### Biaxial strain in the (001) plane required for a target minimum direct gap in SiC (zinc blende)

A target minimum direct gap of 4.440 eV, with a tolerance of 0.006 eV, is set for SiC (zinc blende). The required biaxial strain in the (001) plane is located by calculations with PBE in GPAW 26.7.0. No settings other than 0, +1, +2 and +3 % can be used for runs.

At 0 %, a value of 4.522 eV is obtained in the first run.

+1 % was chosen next and gave 4.486 eV. It was selected because the first run, made at an extreme setting, gave a value that was too high, which leaves only the settings on one side.

By linear estimate, the target should be reached at about +2.3 %. The next run is therefore made at +2 %, which gives 4.452 eV.

The direction of the last step was correct, though not sufficient. At +3 %, further along, 4.420 eV is obtained.

The search ends without a setting being found. The results for +2 % and +3 %, which are neighbours among the available settings, enclose 4.440 eV, yet both lie outside the tolerance. +2 % comes closest, at 4.452 eV. By linear interpolation, 4.440 eV would be reached at about +2.4 %.